We want the strain normal to the plane of Si4GeC3 (P-43m) to come to −1.170 %, give or take 0.100 %, by changing the biaxial strain in the (001) plane. Each run is a calculation with r2SCAN+D3(BJ) in VASP. Only the following settings are available for runs: -1.6, -0.8, +0.8 and +1.6 %.

The run at −1.6 % comes first and gives 1.133 %. The value so far is too high. Since a crystal that is stretched in a plane usually gets thinner across it, the next setting should be −0.8 %. The run at −0.8 % gives 0.572 %.

From a straight line through the last two points we estimate +1.68 %. The closest setting available is +1.6 %, giving −1.145 %. Since this is within the tolerance, the search is finished after three runs.